Search over biaxial strain in the (001) plane for a target strain normal to the plane of InPt5P (P4/mmm)

For InPt5P (P4/mmm), the biaxial strain in the (001) plane is varied until the strain normal to the plane comes to 0.8 %, within 0.1 %. The calculations use PBEsol in GPAW 26.7.0. Calculations are limited to -1.5, -0.75, +0.75 and +1.5 %.

A first calculation at −1.5 % yields 1.4 %. Because a crystal that is stretched in a plane usually gets thinner across it, a value that is too high calls for a move toward −0.75 %. That run gives 0.7 %. At −0.75 %, the result is 0.7 %, which meets the target of 0.8 %. This took two runs. An interpolation between the runs gives about −0.857 % for exactly 0.8 %.